Which of 9 films that contain magnesium has an ionisation energy of 4.84 eV, to within 0.10 eV? Each candidate is calculated in turn with PBE in VASP. Before these calculations, the structures had been relaxed using PBEsol. Earlier calculations give the following band gap for the candidates:

<table>
<tr><th>candidate</th><th>crystal structure</th><th>film</th><th>band gap (eV)</th></tr>
<tr><td>Mg3H2Cl4(100)</td><td>I4/mmm</td><td>14.6 Å</td><td>4.0</td></tr>
<tr><td>Mg2P2O7(110)</td><td>C2/m</td><td>10.0 Å</td><td>5.0</td></tr>
<tr><td>MgO2(11-20)</td><td>R-3m</td><td>7.9 Å</td><td>2.3</td></tr>
<tr><td>Mg3P2(11-20)</td><td>P-3m1</td><td>12.4 Å</td><td>1.0</td></tr>
<tr><td>MgGeN2(100)</td><td>Pna2_1</td><td>8.2 Å</td><td>1.4</td></tr>
<tr><td>Mg3Zn2O5(110)</td><td>I4/mmm</td><td>8.5 Å</td><td>2.2</td></tr>
<tr><td>MgO(10-10)</td><td>–</td><td>12 Å, Mg at the surface</td><td>3.1</td></tr>
<tr><td>MgTi2O5(001)</td><td>Cmcm</td><td>15.0 Å</td><td>2.2</td></tr>
<tr><td>Mg3H2Br2Cl2(100)</td><td>–</td><td>7 Å, Br at the surface</td><td>4.2</td></tr>
</table>

Candidates are picked using a trend seen in earlier results for films that contain magnesium, where a larger band gap mostly goes with a higher ionisation energy.

The first candidate is Mg3P2(11-20), with an ionisation energy of 4.29 eV. Since this lies below the target, the next candidate is MgGeN2(100), with a larger band gap of 1.4 eV. It gives 4.83 eV. This crystal is therefore the one that was looked for, and no further candidates need checking.